Searching films that contain antimony for a chosen ionisation energy

This entry searches 10 films that contain antimony for an ionisation energy of 4.790 eV. A deviation of 0.040 eV is accepted. Each candidate is calculated in turn with PW91 in SIESTA. Relaxation of the structures was done separately, with PBEsol.

The table below lists one value per candidate. That value is the band gap, taken from earlier calculations.

```
candidate,crystal structure,film,band gap (eV)
Ga3SbAs2(100),C2,12.4 Å,0.77
Rb3Sb(0001),P6_3/mmc,22.3 Å,0.34
GaIn4Sb5(100),Imm2,4.6 Å,1.15
GaIn2SbAs2(11-20),P3m1,8.6 Å,0.90
In2SbP(11-20),P3m1,8.7 Å,1.21
In3SbAs2(100),I-4m2,4.4 Å,1.20
Li2NbSbO6(010),Amm2,10.0 Å,1.25
Al3Ga2Sb5(100),C2,14.6 Å,0.41
K3SbS4(001),I-43m,11.5 Å,2.22
ZnSnSbAs(11-20),R3m,10.6 Å,0.42
```

Among films that contain antimony, a larger band gap mostly goes with a higher ionisation energy. This rule comes from earlier results. It is used to pick the next candidate. The calculation for Al3Ga2Sb5(100) comes first. Its ionisation energy is 4.430 eV. This is below the target. The next candidate should have a larger band gap. The choice is Ga3SbAs2(100) (0.77 eV), which gives 4.659 eV. The linear estimate from the last two results is a band gap of roughly 0.98 eV. GaIn2SbAs2(11-20), with 0.90 eV, is the closest of those left, and its result is 4.707 eV. The last two results, joined by a straight line, suggest a band gap of about 1.12 eV. Among those left, GaIn4Sb5(100) (1.15 eV) is closest, and it gives 4.707 eV. A result that is too low calls for a larger band gap. The candidate In3SbAs2(100) has 1.20 eV. It yields 4.793 eV. This crystal is the one that was looked for.